Among 11 cadmium vacancies in crystals that contain sulfur, a crystal with a defect formation energy of 3.69 eV (tolerance 0.06 eV) is sought. Each candidate is calculated separately with PBE in GPAW. The candidates and their outward shift of the neighbours, as obtained in earlier calculations:

<table>
<tr><th>candidate</th><th>crystal structure</th><th>defect</th><th>mean outward shift of neighbours (Å)</th></tr>
<tr><td>Cd3TeSeS</td><td>P3m1</td><td>Cd vacancy (next to 1 S and 3 Te), cell of 23 atoms</td><td>−0.269</td></tr>
<tr><td>CdZnS2</td><td>Pm</td><td>Cd vacancy (site 3 of 3), cell of 23 atoms</td><td>−0.092</td></tr>
<tr><td>Zn3CdSe2S2</td><td>P3m1</td><td>Cd vacancy, cell of 31 atoms</td><td>−0.160</td></tr>
<tr><td>Cd5HgTe3S3</td><td>Pm</td><td>Cd vacancy (site 2 of 5), cell of 23 atoms</td><td>−0.319</td></tr>
<tr><td>Ga2CdS4</td><td>I-4</td><td>Cd vacancy, cell of 34 atoms</td><td>−0.172</td></tr>
<tr><td>Cd4Hg2Te5S</td><td>P3m1</td><td>Cd vacancy (site 4 of 4), cell of 35 atoms</td><td>−0.208</td></tr>
<tr><td>Cd2HgSeS2</td><td>P3m1</td><td>Cd vacancy (next to 1 S and 3 Se), cell of 23 atoms</td><td>−0.164</td></tr>
<tr><td>ZnCd5Se5S</td><td>Pm</td><td>Cd vacancy (site 5 of 5), cell of 23 atoms</td><td>−0.109</td></tr>
<tr><td>Cd4Hg2Se5S</td><td>P3m1</td><td>Cd vacancy (site 4 of 4), cell of 35 atoms</td><td>−0.166</td></tr>
<tr><td>Cd4TeSe2S</td><td>Pm</td><td>Cd vacancy (site 3 of 4), cell of 31 atoms</td><td>−0.146</td></tr>
<tr><td>Cd8Te6SeS</td><td>Pmm2</td><td>Cd vacancy (next to 1 Se and 3 Te), cell of 31 atoms</td><td>−0.228</td></tr>
</table>

Among cadmium vacancies in crystals that contain sulfur, a larger outward shift of the neighbours has mostly gone with a higher defect formation energy in earlier results. The next candidate is chosen on this basis.

The search begins with the Cd vacancy in Cd3TeSeS, which gives 2.31 eV.

Below target. Selecting a larger outward shift of the neighbours: the Cd vacancy in ZnCd5Se5S, outward shift of the neighbours −0.109 Å, result 3.27 eV.

To raise the result, the Cd vacancy in CdZnS2 is chosen, whose outward shift of the neighbours is larger (−0.092 Å). Its value is 3.70 eV.

With 3.70 eV, the Cd vacancy in CdZnS2 fulfils the condition, and the search ends after three runs.